The 8 candidates are crystals of space group I4_1md that contain oxygen, and the aim is a band gap of 3.62 eV within 0.10 eV. Calculations use SCAN in VASP, one candidate per run. Prior to these calculations, all structures had been relaxed with PBEsol.

Each candidate's mean atomic mass is known from the start. The values are as follows.

| candidate | mean atomic mass (u) |
|---|---|
| ScTaO4 | 48 |
| HfTiO4 | 48 |
| ZrRuO4 | 43 |
| ZrTaO4 | 56 |
| V2TeO2 | 52 |
| TaVO4 | 49 |
| NbNO | 41 |
| SiGeO4 | 27 |

Previous results for crystals of space group I4_1md that contain oxygen indicate that a higher mean atomic mass mostly comes with a smaller band gap. Candidates were chosen with this in mind.

The first candidate is ZrRuO4, with a band gap of 0.00 eV.

To bring the result up, SiGeO4 is calculated next, with a lower mean atomic mass of 27 u. It gives 3.70 eV.

This crystal is the one sought, and the search ends.